Matching a required mean nearest-neighbour distance within crystals of space group P3m1 that contain arsenic

The question is which of these 14 crystals of space group P3m1 that contain arsenic has a mean nearest-neighbour distance of 2.6011 Å, within 0.0300 Å. The mean nearest-neighbour distance is calculated with vdW-DF-cx in SIESTA 5.4.2, one candidate at a time.

Every candidate has a known mean atomic mass, shown in the following table.

| candidate | mean atomic mass (u) |
|---|---|
| BiAsTe | 137.2 |
| Al3AsPN | 33.5 |
| GaInAs2 | 83.6 |
| BiAsSe2 | 110.5 |
| Al3SbAs2 | 58.8 |
| Ga2In2BiAs3 | 100.4 |
| BiAsTe2 | 134.8 |
| Al2GaSbAs2 | 65.9 |
| AlGaAsN | 46.4 |
| In3SbAs2 | 102.7 |
| Al2InSbAs2 | 73.4 |
| CdPbAsCl | 107.5 |
| Ga2In2SbAs3 | 89.5 |
| Ga2In2As3P | 78.1 |

In earlier results for crystals of space group P3m1 that contain arsenic, the mean atomic mass and the mean nearest-neighbour distance mostly rise together. A higher mean atomic mass therefore points to a larger mean nearest-neighbour distance, and that guides the choice.

For In3SbAs2, the first candidate, the result is 2.6913 Å. To bring the value down, the next candidate has a lower mean atomic mass: Ga2In2SbAs3 (89.5 u). The result is 2.5975 Å. That matches the target within the tolerance, so the search stops with this crystal.